Which strain along [110] under uniaxial stress gives NiSi2 (fluorite) the maximum zone-centre phonon frequency without LO shift we want?

Using PBEsol in VASP 6.6.1, I look for the strain along [110] under uniaxial stress at which the maximum zone-centre phonon frequency without LO shift of NiSi2 (fluorite) equals 349.09 cm⁻¹, within 1.00 cm⁻¹. You can choose among -3, -2, -1 and 0 %, since these are the settings at which runs can be done.

My first run, at 0 %, gives 330.28 cm⁻¹. Too low on the first run, at a setting that cannot be pushed further: so the remaining candidates all lie on one side. The next run uses −1 % and gives 339.97 cm⁻¹.

The linear estimate from the last two runs is about −1.9 %. I use −2 %, the nearest available setting, which gives 348.79 cm⁻¹. Close enough: the search finishes here, after three runs in total.

The table below lists all the runs I have just described, in the order in which I made them.

| strain (%) | max. phonon at Γ, no LO shift (cm⁻¹) |
|---|---|
| 0 | 330.28 |
| −1 | 339.97 |
| −2 | 348.79 |